We want to find the biaxial strain in the (001) plane at which Mg3ZnO4 (Cmmm) has a density of 4.49 g/cm³, to within 0.02 g/cm³, using rigid-ion Morse calculations in LAMMPS 22 Jul 2025. Calculations are available only at the following settings: -1.2, 0, +1.2 and +2.4 %.

A first calculation at 0 % yields 4.46 g/cm³.

The value so far is too low. Since stretching a crystal usually lowers its density, the next setting to try is −1.2 %, which gives 4.54 g/cm³. No available setting reaches the target of 4.49 g/cm³ within the tolerance. The neighbouring settings −1.2 % and 0 % give results on either side of the target, but both fall outside it. The closest is 0 %, with 4.46 g/cm³. A straight line between the two results would reach the target at about −0.5 %.